Using the unnamed code with PBEsol, I determine at which biaxial strain in the (010) plane the volume per atom of MgCoGeO4 (Imma) is 10.39 Å³, to within 0.01 Å³. The protocol allows runs at -0.5, 0, +0.5 and +1 % and at no other settings.

I start at 0 %. The result is 10.27 Å³. So far the value is too low. It is known that stretching a crystal usually gives it more volume. I therefore choose +1 % as the next setting and obtain 10.39 Å³. This meets the target of 10.39 Å³: at +1 %, the value is 10.39 Å³. The search took two runs.